The search covers 10 crystals of space group P4/mmm. Goal: an elastic constant C33 of 182.1 GPa, within 10.0 GPa. Each candidate is run separately with MACE-MPA-0 in MACE 0.3.16. Below, the volume per atom of each candidate, taken from earlier calculations.

| candidate | volume per atom (Å³) |
|---|---|
| KYTi2O6 | 11.841 |
| Cr6IrRuN2 | 10.808 |
| CrMoC2 | 9.433 |
| Ba4ScTa2SbO12 | 14.988 |
| NbAg | 17.735 |
| TiAlPt2 | 14.896 |
| NbAlCo2 | 13.034 |
| TiRu2Mo | 14.525 |
| FePtIr6 | 14.335 |
| Li6IClO2 | 13.398 |

Among crystals of space group P4/mmm, those with a larger volume per atom mostly have a lower elastic constant C33, according to earlier results. The choice follows that.

First up: FePtIr6. Result: 531.1 GPa. To bring the value down, the next candidate has a larger volume per atom: Ba4ScTa2SbO12 (14.988 Å³). It returns 200.3 GPa. Too high. A crystal with a larger volume per atom comes next: NbAg, at 17.735 Å³. It gives 185.1 GPa. This is the crystal that was looked for.